Searching crystals of space group R3m for a wanted minimum direct gap

Suppose we want a crystal with a minimum direct gap of 1.847 eV, give or take 0.100 eV, among 14 crystals of space group R3m. We calculate the minimum direct gap of the candidates one by one with r2SCAN, using VASP. Keep in mind that a different method, PBEsol, was used to relax the crystal structures before these calculations were done. Here are the candidates with their mean atomic mass, which is known in advance.

```json
[
  {"candidate": "Cd3Hg2SeS4", "mean atomic mass (u)": 94.56},
  {"candidate": "Sc2Zn2CdO6", "mean atomic mass (u)": 39.01},
  {"candidate": "ScAl2InN4", "mean atomic mass (u)": 33.72},
  {"candidate": "Al2GaIn2N5", "mean atomic mass (u)": 42.34},
  {"candidate": "HgCdTe2", "mean atomic mass (u)": 142.05},
  {"candidate": "Zn3Hg2SeS4", "mean atomic mass (u)": 80.45},
  {"candidate": "Be2Cd5S7", "mean atomic mass (u)": 57.46},
  {"candidate": "GaInCdO4", "mean atomic mass (u)": 51.56},
  {"candidate": "AlGaIn2N4", "mean atomic mass (u)": 47.80},
  {"candidate": "In5As4P", "mean atomic mass (u)": 90.48},
  {"candidate": "Al4GaP5", "mean atomic mass (u)": 33.25},
  {"candidate": "ScGaN2", "mean atomic mass (u)": 35.67},
  {"candidate": "AlGa4P5", "mean atomic mass (u)": 46.07},
  {"candidate": "Si3C7", "mean atomic mass (u)": 16.83}
]
```

Earlier results for crystals of space group R3m show that those with a higher mean atomic mass mostly have a smaller minimum direct gap. We used this to guide our choice of candidates.

Our first choice is GaInCdO4, with a calculated minimum direct gap of 1.184 eV.

That lies below the target, so we move to Al4GaP5, which has a lower mean atomic mass of 33.25 u. The calculation gives 2.609 eV.

Drawing a straight line through the last two results, we expect the target near a mean atomic mass of 43.04 u. The closest remaining candidate is Al2GaIn2N5 (42.34 u), which yields 1.136 eV.

A straight line through the last two results puts the target at a mean atomic mass of about 37.95 u. Of the candidates left, Sc2Zn2CdO6 comes nearest, with 39.01 u, and it gives 1.875 eV.

So this is the crystal that was sought, and the search ends at this point.